Among 13 crystals of space group Pm-3m, the workflow seeks one with a Debye temperature within 10.0 K of 516.7 K, calculating the Debye temperature with PBEsol in Quantum ESPRESSO 7.5 for one candidate at a time.

The table lists the mean nearest-neighbour distance for each candidate, taken from earlier calculations.

```
candidate  mean nearest-neighbour distance (Å)
CsK3F4                                    2.76
Ca4SeO3                                   2.57
Sr3PCl3                                   2.98
CsNa3Cl4                                  3.08
K3NaF4                                    2.59
Ca3PF3                                    2.61
Na8SeS3                                   2.84
MgNi3B                                    2.07
Zr3TaC4                                   2.30
Sc3GaO                                    2.33
Sr4SeO3                                   2.75
Sr3SnO                                    2.76
K3NaCl4                                   3.05
```

Within crystals of space group Pm-3m, candidates with a larger mean nearest-neighbour distance have mostly shown a lower Debye temperature in earlier results, which directs the selection.

Run 1: Zr3TaC4, giving 675.2 K. The result lies above the target, so the search moves to a larger mean nearest-neighbour distance. Ca3PF3, at 2.61 Å, gives 461.7 K. The linear estimate from the last two results is a mean nearest-neighbour distance of about 2.53 Å. The closest candidate left is Ca4SeO3, at 2.57 Å, which gives 520.6 K. The crystal therefore meets the target 516.7 K, which completes the search.